The question here is simple: which pressure gives VO (I4/mmm) a lattice parameter a of 3.0151 Å, to within 0.0020 Å? We answer it step by step with PBE calculations in VASP 6.6.1. Runs are possible at 0, 2, 4 and 8 GPa, and at no other settings in between or beyond these.

At 0 GPa, the first run comes out at 3.0282 Å. With the value currently too high, we can use the fact that pressure usually shortens the lattice parameters. This points us to 4 GPa, which gives 3.0056 Å. Fitting a straight line to the last two runs puts the target at about 2.3 GPa. Running at the nearest available setting, 2 GPa, we obtain 3.0165 Å. This is near enough to 3.0151 Å, so we stop after three runs.